**A search of crystals of space group C2/m that contain oxygen for a prescribed transverse speed of sound**

The aim is to identify, among 10 crystals of space group C2/m that contain oxygen, a crystal with a transverse speed of sound within 0.05 km/s of 3.86 km/s. The transverse speed of sound is obtained with MACE-MPA-0+D3(BJ) in MACE for a single candidate at a time.

Each candidate is listed below with its mean atomic mass, a quantity already known:

```
candidate   mean atomic mass (u)
ScGaO3                      32.5
Ce3TiO8                     49.7
Ce3HfO8                     60.6
Mg2SiGeO6                   24.5
MgZn6O7                     37.8
AlInO3                      38.0
Ce3SnO8                     55.6
TaPb2BiO6                   90.0
Sc2InCu3O6                  40.9
Ce3ZrO8                     53.3
```

For crystals of space group C2/m that contain oxygen, previous results indicate that the transverse speed of sound is mostly lower where the mean atomic mass is higher. The choice of the next candidate is based on this trend.

For MgZn6O7, the first candidate, the calculation yields 3.46 km/s.

Since the value is too low, Mg2SiGeO6 is calculated next, its mean atomic mass (24.5 u) being lower. The result is 4.49 km/s.

Drawing a straight line through the last two points, one expects the target at a mean atomic mass of roughly 32.6 u. ScGaO3, with 32.5 u, lies nearest to this and yields 3.88 km/s.

Its value lies within the tolerance, and this crystal is accordingly the one that was sought. The search required three runs.